**Finding the wanted minimum direct gap among crystals that contain gallium**

We search 13 crystals that contain gallium for a minimum direct gap of 0.42 eV, with a tolerance of 0.10 eV. Candidates are calculated one by one using PBE+D3(BJ) in CP2K.

Known values of the mean nearest-neighbour distance from earlier calculations are given for all candidates in the table below.

| candidate | structure | mean nearest-neighbour distance (Å) |
|---|---|---|
| GaPO4 | I-4 | 1.6006 |
| GaTlSeS | P3m1 | 2.5519 |
| AlGaIn2P4 | R3m | 2.4234 |
| Al2GaSbAs2 | Imm2 | 2.4867 |
| GaInAsP | R3m | 2.4840 |
| AlGa3O6 | Cm | 1.8490 |
| Ga4As3P | Cm | 2.4111 |
| GaB5Sb3N3 | C2 | 1.7044 |
| GaAl3N4 | P-43m | 1.9000 |
| AlGaIn2N4 | I-4 | 1.9774 |
| AlGa2As3 | P3m1 | 2.4616 |
| GaAs | wurtzite | 2.4653 |
| Al2GaB3P3N3 | P31m | 1.7709 |

Within crystals that contain gallium, earlier results show that the minimum direct gap is mostly smaller when the mean nearest-neighbour distance is larger. Candidates are chosen with this in mind.

The first candidate is GaAs. Its minimum direct gap comes out as 0.31 eV.

This is too low, so the next candidate has a smaller mean nearest-neighbour distance: AlGaIn2P4, with 2.4234 Å. It gives 0.83 eV.

Since the value is above the target, the next choice is AlGa2As3, whose mean nearest-neighbour distance is larger at 2.4616 Å. The result is 0.70 eV.

This search ends after three runs with no match for the target of 0.42 eV. By the search rule, the mean nearest-neighbour distance of the wanted crystal should lie between 2.4616 Å and 2.4653 Å. No candidate left on the list has a mean nearest-neighbour distance there. The best result so far was that of GaAs, at 0.31 eV.